**Crystals that contain oxygen and the search for a wanted bulk modulus**

Among 11 crystals that contain oxygen, we seek a bulk modulus of 44 GPa, allowing a deviation of 5 GPa. Calculations with MACE-MPA-0 in MACE 0.3.16 proceed one candidate at a time.

The starting point is the volume per atom of each candidate, which earlier calculations supply as follows.

```
candidate,structure,volume per atom (Å³)
Al4GeO8,C2/m,10.2
Ba2O3,I4_1md,19.6
YScTaNbO8,P2,12.6
Zn3CuO4,Cm,12.3
ZrTi2Pb3O9,P-3m1,13.5
ScAlO3,R3,10.3
Li2TaOsO6,R3,10.7
MgSc2In2CdO8,Pm,13.8
GaTlSeO,Pmm2,23.2
Zn5CuO6,P3m1,12.3
Na2TaNbO6,P4mm,12.9
```

The choice of the next candidate follows a trend seen in earlier results for crystals that contain oxygen: a larger volume per atom mostly comes with a lower bulk modulus. A first calculation, for MgSc2In2CdO8, returns 117 GPa. Too high a value calls for a larger volume per atom. With 19.6 Å³, Ba2O3 fits, and its calculation yields 57 GPa. Since the result exceeds the target, the next candidate has a larger volume per atom. We take GaTlSeO (23.2 Å³) and find 45 GPa. GaTlSeO reaches 44 GPa within the tolerance, at 45 GPa. This ends the search.